Let's find a crystal among 10 crystals with the wurtzite structure whose band gap is 1.262 eV, within 0.100 eV. We run PySCF 2.15.1 with PBE0 on one candidate at a time. We took the structures as relaxed with PBEsol and did not relax them again. To guide the choice we have the mean atomic mass for all candidates, as listed here.

```json
[
  {"candidate": "HgS", "mean atomic mass (u)": 116.3},
  {"candidate": "AlAs", "mean atomic mass (u)": 51.0},
  {"candidate": "BAs", "mean atomic mass (u)": 42.9},
  {"candidate": "BN", "mean atomic mass (u)": 12.4},
  {"candidate": "GaN", "mean atomic mass (u)": 41.9},
  {"candidate": "GaSb", "mean atomic mass (u)": 95.7},
  {"candidate": "BP", "mean atomic mass (u)": 20.9},
  {"candidate": "InSb", "mean atomic mass (u)": 118.3},
  {"candidate": "AgI", "mean atomic mass (u)": 117.4},
  {"candidate": "BSb", "mean atomic mass (u)": 66.3}
]
```

We can use a trend from earlier results: among crystals with the wurtzite structure, when the mean atomic mass goes up, the band gap mostly goes down. So when the band gap should be smaller, we pick a candidate whose mean atomic mass is higher. We start with BSb, and its band gap comes out as 2.030 eV. The result exceeds the target. The next choice, GaSb, has a higher mean atomic mass of 95.7 u and gives 1.327 eV. So this crystal is the one we wanted, and we are done.